In this exercise we look for the thickness of a hydrogen-capped film with (001) faces at which Ge (P4_32_12) has a band gap of 1.383 eV, within 0.030 eV. The calculations are done with PBE in VASP 6.6.1. We start from structures that had already been relaxed with PBEsol. In this exercise the calculations can be carried out only at the settings 5.3, 7, 8.8 and 10.5 Å, so the answer must be chosen from among these values.

A first calculation at 5.3 Å yields 1.857 eV. With the first setting taken from one end of the range, the value it gives is too high, and so the search can only continue in one direction. Moving on to 8.8 Å, we obtain 1.390 eV. Since this is close enough to the target of 1.383 eV, no further runs are needed.